The question is which of 11 crystals of space group P2/c reaches a density of 5.8 g/cm³, within 0.2 g/cm³. Candidates are calculated one after another using r2SCAN in the unnamed plane-wave code.

The table gives the mean atomic mass of each candidate, known in advance.

```
candidate  mean atomic mass (u)
ScTaO4                    48.32
TaBiO4                    75.65
AlGaCu2O4                 35.97
AgAuTe4                  135.87
Mg2ZnPb2                 105.68
TaNb2In                  120.40
NbFeO4                    35.46
CuWO4                     51.90
GdTaO4                    67.03
NbBiO4                    60.98
TiSiGe                    49.53
```

Among crystals of space group P2/c, a higher mean atomic mass has mostly gone with a higher density in earlier results, so that guides which candidate to try. The search begins with ScTaO4, whose density is 6.9 g/cm³. Since the value is too high, NbFeO4 is tried next for its lower mean atomic mass of 35.46 u. It gives 5.4 g/cm³. A linear estimate from the last two results points to a mean atomic mass near 38.89 u. The closest remaining candidate is AlGaCu2O4, at 35.97 u, which gives 5.7 g/cm³. The search ends here, with this crystal as the answer.